### Search over biaxial strain in the (0001) plane for a chosen volume per atom of ZrHf2Te2Se4 (P3m1)

The target is a volume per atom of 26.482 Å³ for ZrHf2Te2Se4 (P3m1), with a tolerance of 0.060 Å³. The setting varied is the biaxial strain in the (0001) plane. Each run uses r2SCAN+D3(BJ) in VASP. Calculations are available only at -1, 0, +1 and +2 %.

The starting point is 0 %. There the value is 26.901 Å³. A result that is too high calls for a change of setting. The change is chosen because stretching a crystal usually gives it more volume. −1 % is taken next. It yields 26.487 Å³. The tolerance is met. The search took two runs in total.